The aim here is to find the biaxial strain in the (0001) plane that gives Ta2Nb3C5 (R-3m) a volume per atom of 11.202 Å³, within 0.010 Å³. All runs use PBE, in Quantum ESPRESSO 7.5. The available runs are limited to -1, -0.5, 0, +0.5 and +1 %.

The search starts at -0.5 %. This gives 11.168 Å³. The result so far is too low. Since stretching a crystal usually gives it more volume, the next setting is 0 %. It gives 11.239 Å³. The best available setting is -0.5 %, with 11.168 Å³. It is not within the tolerance of the target, 11.202 Å³. The target falls between the results of the neighbouring settings -0.5 % and 0 %. Interpolating linearly between them gives about -0.26 %.